## Search over biaxial strain in the (110) plane for a set volume per atom in Cu3SbSe4 (I-42m)

The aim is to find the biaxial strain in the (110) plane at which the volume per atom of Cu3SbSe4 (I-42m) reaches 21.82 Å³, to within 0.02 Å³. Calculations with PET-OMAD-S in UPET 0.3.1 are used for this. The available settings are limited to -2.25, -1.5, -0.75 and 0 %.

First run: 21.67 Å³ at −2.25 %.

Current value: too low. As stretching a crystal usually gives it more volume, the search turns to −0.75 %, which returns 21.97 Å³.

By a linear estimate the target lies at about −1.50 %. The nearest setting is −1.5 %, and it returns 21.81 Å³.

That meets the target of 21.82 Å³ within the tolerance, and the search stops after three runs.